# Controlling the volume per atom of Ti2Nb2VN5 (R3m) with the biaxial strain in the (0001) plane

To find the biaxial strain in the (0001) plane at which Ti2Nb2VN5 (R3m) has a volume per atom of 9.93 Å³ (within 0.01 Å³), I ran MACE-MPA-0 calculations in MACE. Runs are restricted to the following settings: 0, +0.5, +1 and +1.5 %.

I started at +1 %, which gives 9.97 Å³.

So far the value is too high. The next setting follows from the fact that stretching a crystal usually gives it more volume, which points to +0.5 %. Its result is 9.93 Å³.

With this result inside the tolerance, the search is complete after two runs.